Finding the share of S replaced by Te that gives Zn4CdSe2S3 (R3m) a chosen volume per atom

At which share of S replaced by Te does the volume per atom of Zn4CdSe2S3 (R3m) reach 23.1 Å³, within 0.2 Å³? Calculations with LDA in GPAW answer this. Runs can be made at 0, 16.7, 50, 83.3 and 100 % only.

The search starts at 83.3 %. This gives 24.8 Å³. This is too high. One run does not show which way to go. A second run is made at 100 %. It gives 25.6 Å³.

A straight line through the last two runs reaches the target at about 48 %. The nearest available setting is 50 %. It gives 23.0 Å³. This is close enough to the target. The search took three runs in all.